### Adjusting the biaxial strain in the (100) plane to set the mean nearest-neighbour distance of Ni3PdSi4 (Pm)

We seek the biaxial strain in the (100) plane at which Ni3PdSi4 (Pm) has a mean nearest-neighbour distance of 2.3279 Å, to within 0.0008 Å, and determine it with PBE calculations in VASP 6.6.1. We are restricted to the settings 0, +0.75, +1.5 and +2.25 %, since these are the only ones for which calculations can be run.

The search starts at 0 %, where the calculation gives 2.3216 Å. The value so far is too low. Since stretching a crystal usually moves its atoms apart, the next setting lies on the side that corrects this, and it is +1.5 %. It gives 2.3329 Å. A straight line through the last two runs reaches the target at about +0.84 %. The nearest setting available is +0.75 %, which gives 2.3276 Å. At +0.75 % we obtain 2.3276 Å, which meets the target of 2.3279 Å. The search took three runs.